Our target is a lattice parameter b of 3.9120 Å for Si3Ge2 (Cm), within 0.0030 Å. We vary the pressure and calculate each setting with PBE in GPAW 26.7.0. We restrict the search to 0, 1, 2 and 3 GPa, since the setup allows runs at these settings only.

The first run, at 0 GPa, gives 3.9519 Å. The result so far is too high. Since pressure usually shortens the lattice parameters, the search moves to 1 GPa, which gives 3.9356 Å. By a linear estimate, the target lies at about 2.4 GPa. The run at 2 GPa, the nearest available setting, gives 3.9203 Å. A linear estimate from the last two runs puts the target near 2.5 GPa. We run the nearest available setting, 3 GPa, and get 3.9057 Å. The search ends without a match. Settings 2 GPa and 3 GPa are neighbours and enclose 3.9120 Å, yet both miss the tolerance. Of the two, 3 GPa gives the closer value, 3.9057 Å, and a linear estimate places the target near 2.6 GPa.